### Selecting a crystal from crystals that contain cobalt by its mean nearest-neighbour distance

Which of 12 crystals that contain cobalt has a mean nearest-neighbour distance of 2.08 Å, to within 0.01 Å? To answer this, the mean nearest-neighbour distance is calculated candidate by candidate with r2SCAN, using VASP. To guide the search, we use the mean atomic mass, which is known for each candidate and is shown below.

```
candidate      structure  mean atomic mass (u)
Co3NiSi2              Pm                 48.61
CoNiAu2Sn4          C2/m                123.30
FeCo3Ni4B4          Amm2                 42.55
Co6NiAg            P-6m2                 65.02
CoPt3Si4              Cm                 94.56
CoAs2               Pnnm                 69.59
CoRu3               Pmm2                 90.54
CoNiSi      half-Heusler                 48.57
Co3PdGe4              Pm                 71.72
In2Co             P4/mmm                 96.19
CoRuSiGe            P4mm                 65.18
TiTaCo5Ru           Pmm2                 78.07
```

For crystals that contain cobalt, earlier results indicate that a higher mean atomic mass mostly comes with a larger mean nearest-neighbour distance, so the next candidate is picked accordingly.

The search starts with CoPt3Si4, whose mean nearest-neighbour distance is calculated to be 2.34 Å. Since the result lies above the target, we turn to a crystal with a lower mean atomic mass, namely Co6NiAg at 65.02 u. It gives 2.47 Å. The result for Co6NiAg moved away from the target, contrary to the rule of thumb, so the mean atomic mass is evidently not the only factor. The search continues nonetheless. Since the result lies above the target, we turn to a crystal with a lower mean atomic mass, namely FeCo3Ni4B4 at 42.55 u. It gives 2.08 Å. Since the value falls inside the tolerance, the search ends here with this crystal as the one sought.